I looked for the strain along [0001] under uniaxial stress at which ZnW6SiSe6 (P-6) has a mean nearest-neighbour distance of 2.6717 Å, allowing 0.0006 Å either way, using PBE in VASP 6.6.1. Only the settings 0, +0.75, +1.5 and +2.25 % can be run, and no values in between.

The first run, at 0 %, gave 2.6767 Å. With the extreme setting of the first run giving too high a result, every remaining candidate lay on a single side of it. Of these, +1.5 % was tried next, and the calculation returned 2.6675 Å. A linear estimate based on the last two runs gives about +0.82 %, so I took the nearest available setting, +0.75 %. It gave 2.6718 Å. With this result the target is met within the tolerance, after three runs.